Target: uniaxial stress of ErSi2 (P6/mmm) equal to 0.629 GPa (tolerance 0.080 GPa). Varied: strain along [0001] under uniaxial stress. Method: PBEsol, VASP 6.6.1. No runs are provided outside the set -2, -1, +1 and +2 %.

The search starts at −2 %, which gives −2.205 GPa. The current value is too low. Since more stretching needs more tensile stress, the next setting is +1 %, which gives 0.430 GPa. Right direction, insufficient step. Next run at +2 %: 0.641 GPa. This is within the tolerance, and the search ends. Interpolation between runs places exactly 0.629 GPa at about +1.94 %.